## Na2LiS3 (Amm2): setting the lattice parameter a by pressure

Our goal here: a lattice parameter a of 5.154 Å for Na2LiS3 (Amm2), within 0.010 Å, by choosing the right pressure. All runs are done with PBE in GPAW. Runs can only be done at the following settings: 0, 1.5, 3 and 4.5 GPa.

Starting at 0 GPa, we obtain 5.238 Å. The result so far is too high. Since pressure usually shortens the lattice parameters, the next run uses 1.5 GPa, which gives 5.159 Å. That is close enough to 5.154 Å, and the search ends after two runs.